The question is which of 10 crystals of space group I4/mmm has a maximum zone-centre phonon frequency without LO shift of 602 cm⁻¹ to within 20 cm⁻¹. The maximum zone-centre phonon frequency without LO shift is obtained candidate by candidate from PET-OMAD-S calculations in UPET 0.3.1. From earlier calculations, the volume per atom of each candidate is already known, and the values are listed below.

```
candidate  volume per atom (Å³)
Ba2Hg                      42.5
YCo2Si2                    14.2
CaNi2Ge2                   16.1
Al3Cu                      14.8
Y2Sc3N5                    12.5
TaGa3                      15.4
Sr2HfO4                    15.0
LaScPb                     29.2
TaNb2P3                    16.0
ScZr2C3                    12.6
```

Among crystals of space group I4/mmm, a larger volume per atom has mostly gone together with a lower maximum zone-centre phonon frequency without LO shift in earlier results. This trend, which we apply only within crystals of space group I4/mmm, guides our choice. The search starts with CaNi2Ge2, for which the result is 260 cm⁻¹. The result is too low, so we pick Y2Sc3N5, which has a smaller volume per atom of 12.5 Å³. Its calculation gives 654 cm⁻¹. A straight line through the last two results puts the target at a volume per atom of about 13.0 Å³. Of the candidates left, ScZr2C3 comes nearest with 12.6 Å³, and it gives 592 cm⁻¹. This is the crystal we were looking for, so the search ends here after three runs.